The film height of Bi5SbS9 (single layer) is to be brought to 6.40 Å, within 0.01 Å, by adjusting the biaxial strain in its plane. Each run is a PBE calculation in VASP 6.6.1. Runs can be performed only at 0, +1, +2 and +3 %.

At 0 %, the starting point, the result is 6.62 Å. At the extreme setting used first, the value was too high. This leaves only the settings on one side to be tried. The run at +2 % gives 6.47 Å. Linear estimation from the last two runs suggests +2.9 %. Taking the nearest available setting, +3 %, one obtains 6.40 Å. This falls within the tolerance of the target, so the search ends.

Table of runs, in order of execution:

```
strain (%)  height (Å)
0                 6.62
2                 6.47
3                 6.40
```